At which share of Zn replaced by Cd does the Poisson's ratio of Zn5Te2Se2S (Cm) reach 0.3037, to within 0.0010? Calculations with Stillinger-Weber in LAMMPS 22 Jul 2025 are used to find out. Calculations can be run only at the following settings: 0, 20, 60 and 80 %.

We begin at 80 %, which gives 0.2887. With the first run already at an end of the range and its value too low, there was just one direction left to go. Moving that way to 60 % gave 0.2996.

That was a move in the right direction, though not a large enough one. Going further, to 20 %, gives 0.3063. The search ends without a setting that fits. Between 20 % and 60 %, which sit next to each other among the available settings, the results bracket 0.3037 but both miss the tolerance. The nearer one is 20 %, giving 0.3063, and a straight-line estimate places the target at about 36 %.